# Tuning the mean nearest-neighbour distance of TiVCo2Si2 (Pmn2_1) by biaxial strain in the (001) plane

Calculations with r2SCAN, run in the unnamed plane-wave code, were set up to find the biaxial strain in the (001) plane at which the mean nearest-neighbour distance of TiVCo2Si2 (Pmn2_1) reached 2.3491 Å, give or take 0.0010 Å. Only a fixed set of settings was available for the simulations: -1.5, -0.75, 0, +0.75 and +1.5 %.

The initial run was made at 0 % and gave 2.3415 Å. With the current value too low, the search drew on a basic fact: stretching a crystal usually moves its atoms apart. Following it, the next run was made at +0.75 % and gave 2.3489 Å. This result fell within the tolerance, so no further runs were needed. In all, the search took two runs.